Screening crystals of space group P-4m2 by minimum direct gap

The question is which of 13 crystals of space group P-4m2 has a minimum direct gap of 2.71 eV, within 0.08 eV. The minimum direct gap is calculated with PBE0 in PySCF, one candidate at a time. The crystal structures had been relaxed with PBEsol before these calculations. The table gives the known mean atomic mass of each candidate.

| candidate | mean atomic mass (u) |
|---|---|
| InBN2 | 38.4 |
| Al3InSb2As2 | 73.6 |
| GaAlP2 | 39.7 |
| GaInAs2 | 83.6 |
| Al2SbP | 51.7 |
| CdHgS2 | 94.3 |
| In2SbP | 95.6 |
| ScInN2 | 46.9 |
| Al3InAs2P2 | 50.9 |
| B2SbAs | 54.6 |
| Ga2SbP | 73.0 |
| Si3Ge | 39.2 |
| Cd2TeSe | 107.8 |

Earlier results for crystals of space group P-4m2 point to a rule that holds for most of them: a higher mean atomic mass goes with a smaller minimum direct gap. The candidates were picked on that basis.

1. First candidate: B2SbAs, giving 2.19 eV.
2. Below the target. InBN2 has a lower mean atomic mass, 38.4 u, and gives 2.76 eV.

So this crystal is the one that was wanted, and no further candidates need to be checked.